# Selection of a crystal with a given longitudinal speed of sound from crystals of space group R3m

This page records a search among 13 crystals of space group R3m for a longitudinal speed of sound of 4.69 km/s, within 0.09 km/s. Each candidate is calculated in turn with GFN1-xTB in tblite 0.8.0.

Already available for all candidates is the mean atomic mass, as listed below.

| candidate | mean atomic mass (u) |
|---|---|
| Al3Ga2AsP4 | 42 |
| Ga7As5P2 | 66 |
| Al2Ga2BP5 | 36 |
| Al4GaAs4P | 51 |
| Ga2In3As4P | 81 |
| AlIn4P5 | 64 |
| Si6SnC | 37 |
| Si3Ge4Sn2C | 62 |
| Ga5SbAs2P2 | 68 |
| AlB4As4N | 38 |
| Al2Ga3As2P3 | 51 |
| Al2GaIn4P7 | 57 |
| GaIn4As2P3 | 77 |

Previous calculations on crystals of space group R3m mostly show a lower longitudinal speed of sound for those with a higher mean atomic mass. The search was guided accordingly.

Al2GaIn4P7 is calculated first, and its longitudinal speed of sound comes out as 5.22 km/s. With the result above the target, AlIn4P5 is calculated next, as its mean atomic mass of 64 u is higher. This yields 4.96 km/s. Fitting a straight line to the last two results gives a mean atomic mass of about 71 u. So Ga5SbAs2P2 is next, at 68 u. Its result is 4.55 km/s. Following a straight line through the last two results, a mean atomic mass of about 67 u should fit. Ga7As5P2, with 66 u, is the nearest remaining and gives 4.69 km/s. The search is complete at this point. The crystal sought is this one, found after four runs.